At which biaxial strain in the (0001) plane does the density of GaSe (P-6m2) reach 4.81 g/cm³, within 0.01 g/cm³? We answer this with PBE+D3(BJ) calculations in GPAW 26.7.0. Calculations are available only at 0, +1.2, +2.4 and +3.6 %.

A first calculation at 0 % yields 5.03 g/cm³. With the value too high, the next step follows from physics: stretching a crystal usually lowers its density. Hence +2.4 %, giving 4.88 g/cm³. Linear estimation puts the target at about +3.5 %. The nearest setting available is +3.6 %, giving 4.81 g/cm³. With this result within tolerance, the search for 4.81 g/cm³ ends.

All runs described above are listed below in the order performed.

| strain (%) | density (g/cm³) |
|---|---|
| 0 | 5.03 |
| 2.4 | 4.88 |
| 3.6 | 4.81 |